The question here is which of 9 films with (001) faces that contain carbon has a work function of 4.70 eV, within 0.04 eV. We calculate the work function for one candidate at a time with PBEsol in GPAW 26.7.0.

Earlier calculations give the mean nearest-neighbour distance for each candidate:

| candidate | crystal structure | film | mean nearest-neighbour distance (Å) |
|---|---|---|---|
| Ta3V2C5(001) | – | 11 Å, V at the surface | 2.10 |
| WC(001) | Cmcm | 8.9 Å | 2.05 |
| GeC(001) | rock salt | 15.2 Å | 2.15 |
| TiC(001) | – | 11 Å, Ti at the surface | 2.11 |
| Hf3V2C5(001) | – | 12 Å, V at the surface | 2.11 |
| HfC(001) | rock salt | 4.6 Å | 2.20 |
| TaNb2C3(001) | I4/mmm | 20.0 Å | 2.18 |
| Zr2Ti3C5(001) | – | 11 Å, Zr at the surface | 2.14 |
| NbC(001) | rock salt | 13.3 Å | 2.17 |

For films with (001) faces that contain carbon, earlier results suggest that the mean nearest-neighbour distance and the work function tend to move in opposite directions: a larger mean nearest-neighbour distance mostly means a smaller work function. That guides which candidate to try. Our first calculation is for Hf3V2C5(001). The result is 4.54 eV. To bring the value up, we choose a crystal with a smaller mean nearest-neighbour distance, namely Ta3V2C5(001) (2.10 Å). The result is 4.45 eV. The result for Ta3V2C5(001) went the wrong way, so the mean nearest-neighbour distance alone does not decide it. We continue with the search. Since that falls short, we go for a smaller mean nearest-neighbour distance. WC(001), with a mean nearest-neighbour distance of 2.05 Å, gives 4.72 eV. The result falls inside the tolerance, so this crystal is the one we were after.